## Finding the biaxial strain in the (0001) plane at which Si4SnC5 (P3m1) reaches a target volume per atom

Target: a volume per atom of 11.735 Å³ (tolerance 0.020 Å³) for Si4SnC5 (P3m1), to be reached by adjusting the biaxial strain in the (0001) plane. Method PBEsol, code VASP. No settings other than -0.8, 0, +0.8 and +1.6 % can be run.

The search begins at +0.8 %, which gives 11.559 Å³. Value too low. The correction follows from the fact that stretching a crystal usually gives it more volume, so +1.6 % is run next and gives 11.721 Å³. That meets the target of 11.735 Å³. Search complete.